# Formation energy screening across crystals that contain aluminium

Target: a formation energy of −1.53 eV/atom, within 0.05 eV/atom, among 12 crystals that contain aluminium. Each candidate is calculated separately with LDA in CP2K 2026.2. For each candidate, the mean nearest-neighbour distance from earlier calculations is as follows.

| candidate | structure | mean nearest-neighbour distance (Å) |
|---|---|---|
| AlGaIn2Te2Se2 | Pm | 2.556 |
| Al2Ni | antifluorite | 2.406 |
| Al2SeS | P-3m1 | 2.363 |
| AlGaInP3 | P3m1 | 2.367 |
| Al4As3P | Cc | 2.395 |
| Ga3AlN4 | Pmm2 | 1.824 |
| Sc2AlInN4 | Cmmm | 2.146 |
| AlIn2AsP2 | I-4m2 | 2.467 |
| LaYAl2O6 | R32 | 1.966 |
| Al2Ni3Cu3 | Pmm2 | 2.478 |
| AlTlCu | Fmmm | 2.640 |
| YAlN2 | P4/mmm | 2.259 |

In earlier results for crystals that contain aluminium, mean nearest-neighbour distance and formation energy mostly rise together, with a larger mean nearest-neighbour distance corresponding to a higher formation energy. Candidates are chosen accordingly.

AlGaIn2Te2Se2 is taken first. Result: −0.41 eV/atom. Above target, so the next choice is YAlN2, with a smaller mean nearest-neighbour distance of 2.259 Å. It yields −1.44 eV/atom. By a linear estimate, the target corresponds to a mean nearest-neighbour distance of roughly 2.233 Å. Of those left, Sc2AlInN4, at 2.146 Å, is the closest and yields −1.51 eV/atom. This is within the tolerance of the target, so this crystal is the one sought.